### Selecting from crystals of space group Imm2 that contain carbon a crystal of given shear modulus

Among 15 crystals of space group Imm2 that contain carbon, we look for one whose shear modulus comes to 70 GPa within 7 GPa, calculating the shear modulus with MACE-MPA-0 in MACE for one candidate after another.

For each of the candidates, the formation energy has been determined in previous calculations. The values are as follows.

```
candidate   formation energy (eV/atom)
Si4Ge4PbC                        0.269
TaVWC3                          -0.333
Cd2MoC2                          0.902
Hf2Ti2NbC5                      -0.851
GeSnPb4C4                        1.088
Hf2AlC                          -0.222
Si3GeC2                          0.125
Si5Ge4C                          0.184
TaSi4C5                         -0.071
Hf2GeC                          -0.175
Si7Ge3C4                         0.188
Si4SnC5                         -0.024
HfTa2V2C5                       -0.627
VSi4C5                          -0.111
Ti3Nb2C2N3                      -1.197
```

Earlier results for crystals of space group Imm2 that contain carbon show that those with a higher formation energy mostly have a lower shear modulus. This guides the choice among the candidates. The search starts with GeSnPb4C4, and the result is 13 GPa. As the last result is too low, we move to Si4Ge4PbC, whose formation energy is lower at 0.269 eV/atom, and obtain 27 GPa. Being too low, this points towards a lower formation energy. The candidate Hf2GeC, with a formation energy of -0.175 eV/atom, gives 56 GPa. Taking the last two results as lying on a straight line, one expects the target near a formation energy of -0.389 eV/atom. We therefore calculate TaVWC3, whose formation energy of -0.333 eV/atom is the closest left, and obtain 157 GPa. The last two results, read as a straight line, place the target at a formation energy of about -0.197 eV/atom. This points to Hf2AlC, the nearest of the remaining candidates at -0.222 eV/atom, which gives 71 GPa. That agrees with 70 GPa within the tolerance, so this crystal is the one we were looking for.